Finding the uniaxial strain along x at which GaAs (zinc blende) reaches the wanted pressure

For GaAs (zinc blende), I look for the uniaxial strain along x at which the pressure comes to 2.9 GPa, within 0.1 GPa, using PBEsol in the unnamed code. Keep in mind that the setup allows -3.91, -2.65, -1.97 and -0.48 % and nothing else.

The first result, at -0.48 %, is 0.3 GPa. The value so far is too low. Since stretching a crystal lowers the pressure in it, I move to -2.65 %, which gives 2.0 GPa. A straight line through the last two results points to about -3.80 %. I run -3.91 %, the closest setting available, and it gives 3.0 GPa. It falls within the tolerance, which ends the search after three runs.